Adjusting biaxial strain in the (001) plane to reach a set density for Si3GeO8 (P2/m)

Aim: find the biaxial strain in the (001) plane at which Si3GeO8 (P2/m) has a density of 4.55 g/cm³, within 0.01 g/cm³. Calculations with SevenNet-l3i5 in SevenNet 0.13.0. Settings that can be run are limited to 0, +1, +2 and +3 %.

The first calculation, at 0 %, yields 4.69 g/cm³. So far the value is too high. The next run uses +2 %, chosen because stretching a crystal usually lowers its density. It gives 4.59 g/cm³.

The last two runs, joined by a straight line, put the target near +2.8 %. At +3 %, the nearest setting, the result is 4.54 g/cm³. That meets the target 4.55 g/cm³ within tolerance. Search stopped after three runs.

For reference, the full sequence of runs is tabulated below.

\begin{tabular}{lr}
\hline
strain (\%) & density (g/cm³) \\
\hline
0 & 4.69 \\
2 & 4.59 \\
3 & 4.54 \\
\hline
\end{tabular}